Volume per atom of LaAlO3 (cubic perovskite) as a function of strain along [110] under uniaxial stress

The question is: what strain along [110] under uniaxial stress brings the volume per atom of LaAlO3 (cubic perovskite) to 11.038 Å³, to within 0.020 Å³? The calculations use PBE+D3 in SIESTA. For this question, the set of allowed settings is fixed: -3, -1.5, 0, +1.5 and +3 %.

We start at 0 %. The result is 10.931 Å³.

The next run uses +1.5 % and gives 11.033 Å³. This choice follows from two facts: the value so far is too low, and stretching a crystal usually gives it more volume. No further runs are needed, because this value is within the tolerance. In total, the search took two runs.